### Finding the pressure at which Fe3CoNi2 (Pmmm) reaches a target mean nearest-neighbour distance

The question is at which pressure the mean nearest-neighbour distance of Fe3CoNi2 (Pmmm) reaches 2.4831 Å, within 0.0020 Å. This can be answered with calculations using PBE in VASP 6.6.1. Only the following settings can be run: 0, 2.5, 5 and 7.5 GPa.

The first run, at 0 GPa, gives 2.5143 Å. The value so far is too high. Since pressure usually brings the atoms closer together, the next setting to try is 2.5 GPa, which gives 2.5039 Å. The linear estimate from the last two runs is about 7.5 GPa. The nearest setting I can use is 7.5 GPa, and it gives 2.4819 Å. This result is close enough to 2.4831 Å, and the search ends after three runs.